Here I look among 14 crystals that contain silicon for one with a density of 9.402 g/cm³ within 0.300 g/cm³, calculating each candidate in turn with PET-OMat-S in UPET. The table lists the mean atomic mass, which I already have for all candidates.

```
candidate          mean atomic mass (u)
Ta3Co3SiGe2 (P-6)                 99.22
SiPb11 (P1)                      192.27
Si2Ge3Sn3 (Fmm2)                  78.77
Si2Ge (I4/mmm)                    42.93
SiO2 (C222_1)                     20.03
Ni6MoSi6 (P6/mmm)                 47.43
Co8SiN (P-42m)                    51.36
SiGe (I2_12_12_1)                 50.36
Ta3Si5 (P4/mmm)                   85.41
Si2GeSn (R3m)                     61.88
Si4Ge3Sn (P-43m)                  56.12
FeSi (CsCl type)                  41.97
W2MoSi4Ge2 (C2/m)                 80.14
TiPtSi4 (R-3m)                    59.21
```

Among crystals that contain silicon, a higher mean atomic mass has mostly gone with a higher density in earlier results, and this guides my choice. I begin with TiPtSi4 and get a density of 6.070 g/cm³. The result is below the target. Next I try Ta3Co3SiGe2, whose mean atomic mass is higher (99.22 u), and obtain 11.801 g/cm³. The straight line through the last two results crosses the target at a mean atomic mass of about 82.47 u. I therefore calculate W2MoSi4Ge2 (80.14 u), which gives 9.370 g/cm³. This crystal is the answer, and I need no further candidates.